Calculations with r2SCAN in VASP are used to find the pressure at which the lattice parameter c of NbAl3 (I4/mmm) comes to 8.4438 Å, within 0.0060 Å. The available runs cover 0, 1.5, 3 and 6 GPa and nothing in between.

The search opens at 0 GPa, where the result is 8.5695 Å. It is known that pressure usually shortens the lattice parameters. With the current value too high, the search moves to 1.5 GPa and obtains 8.5368 Å. A linear estimate from the last two results points to about 5.8 GPa. We run the nearest available setting, 6 GPa, and get 8.4479 Å. With the target reached within the tolerance, no further runs are needed. In total the search took three runs.